**Finding the biaxial strain in the (001) plane that gives BaZrTiSnO6 (P4mm) a chosen band gap**

We want to know the biaxial strain in the (001) plane at which BaZrTiSnO6 (P4mm) has a band gap of 1.12 eV, to within 0.01 eV. The runs below were done with PBEsol in VASP 6.6.1. Results can be looked up for the settings -2.25, -1.5, -0.75 and 0 %, but not for any intermediate setting.

The first run, at 0 %, gives 1.21 eV. With the first run at the edge of the range and its value too high, there is just one direction left. We continue with -1.5 % and obtain 1.12 eV. This meets the target within the tolerance. In total the search took two runs.